Finding the share of Ir replaced by Cu at which YIr (CsCl type) reaches a target maximum zone-centre vibration frequency

To find the share of Ir replaced by Cu that brings the maximum zone-centre vibration frequency of YIr (CsCl type) to 160.2 cm⁻¹ (tolerance 2.0 cm⁻¹), we ran a series of PBEsol calculations in VASP. Within this study, runs can be made at 0, 25, 50 and 100 % and at no other setting.

The first run, at 0 %, gives 204.1 cm⁻¹. 25 % was tried next, because the first run, made at the end of the range of settings, gave a value that was too high and left candidates on one side only. It gave 200.9 cm⁻¹. The last step went in the right direction but not far enough, so we continued to 100 %, which gives 159.9 cm⁻¹. The result agrees with the target of 160.2 cm⁻¹ within the tolerance, so the search stopped here.

In the following table, the runs are collected in the order in which they were carried out.

| share replaced (%) | max. vibration at Γ (cm⁻¹) |
|---|---|
| 0 | 204.1 |
| 25 | 200.9 |
| 100 | 159.9 |